Among 15 crystals of space group Fm-3m that contain fluorine, which one has an electronic permittivity of 2.414, within 0.020? Calculations with PBE in Quantum ESPRESSO 7.5 check one candidate at a time. Earlier calculations provide the band gap. The table shows it for each candidate.

```
candidate  band gap (eV)
Na2LiAlF6          6.533
RbKCa2F6           6.279
RbKCd2F6           3.057
Cs2SiF6            6.879
K2SiF6             7.210
Rb2CaMgF6          6.767
Cs2GaAgF6          2.673
CsRbCd2F6          3.156
RbKZn2F6           3.707
Rb2GeF6            5.947
Cs2YAgF6           3.351
Cs2GeF6            6.008
KNaZn2F6           3.647
K2NaAlF6           6.827
MgZrF6             6.793
```

Earlier results for crystals of space group Fm-3m that contain fluorine show that a larger band gap mostly goes with a lower electronic permittivity. We use this to choose.

First candidate: K2NaAlF6. Result: 1.967.

That is too low. So a crystal with a smaller band gap is next: KNaZn2F6, with 3.647 eV. It gives 2.315.

From the last two results, a straight line points to a band gap near 2.742 eV. Cs2GaAgF6 is nearest among the rest, at 2.673 eV. It gives 2.586.

Draw a straight line through the last two results. It meets the target at a band gap of about 3.291 eV. So we try Cs2YAgF6, whose band gap is 3.351 eV. It gives 2.433.

This is the crystal we were looking for.